Our task is to find the biaxial strain in the (0001) plane that brings the volume per atom of NiH2O2 (P-3m1) to 7.26 Å³, within 0.01 Å³. Each trial is a calculation with vdW-DF-C09, run in SIESTA. The choice is restricted. Runs are possible at -0.75, 0, +0.75 and +1.5 %, and not at values in between.

A first calculation at 0 % gives 7.19 Å³. Here the result is too low. Since stretching a crystal usually gives it more volume, we can tell where to look rather than guess. The next run uses +0.75 %, and it yields 7.26 Å³. This meets the target of 7.26 Å³ within the tolerance. The search took two runs.